PBEsol calculations in the unnamed code are used to identify, among 12 crystals that contain nickel, a crystal whose density equals 9.06 g/cm³ within 0.30 g/cm³. One candidate is calculated at a time. The mean atomic mass of each candidate, known beforehand, is listed below.

```
candidate	structure	mean atomic mass (u)
Ni5Si3Ge2	C2/m	52.3
Ni3Au3Sn2	Pmm2	125.6
Al3Fe2Ni3	Amm2	46.1
Mn2ZnNi	P4/mmm	58.5
MnFe2Ni6Pd3	Pm	69.8
VNiCu	Imm2	57.7
NiMoO4	Cmcm	36.4
Al2Ni	I4/mmm	37.6
Ni3Ge	P6_3/mmc	62.2
Al3NiRu2	P4/mmm	57.0
FeNi2Pt2	R-3m	112.7
Ni5AuSn6	R-3	100.2
```

Candidates are selected on the basis that, for crystals that contain nickel, earlier results mostly link a higher mean atomic mass with a higher density. For Mn2ZnNi, chosen as the starting candidate, the density is found to be 7.91 g/cm³. A higher mean atomic mass is sought next because the value is too low, and MnFe2Ni6Pd3, with a mean atomic mass of 69.8 u, gives 9.75 g/cm³. A straight line through the last two results places the target at a mean atomic mass of about 65.6 u. Of the remaining candidates, Ni3Ge (62.2 u) lies closest and gives 9.42 g/cm³. The search was concluded without a match. Based on the results obtained and the selection rule applied, the sought crystal is expected to have a mean atomic mass between 58.5 u and 62.2 u, but no untried candidate falls within this interval. The closest result, 9.42 g/cm³, was obtained for Ni3Ge.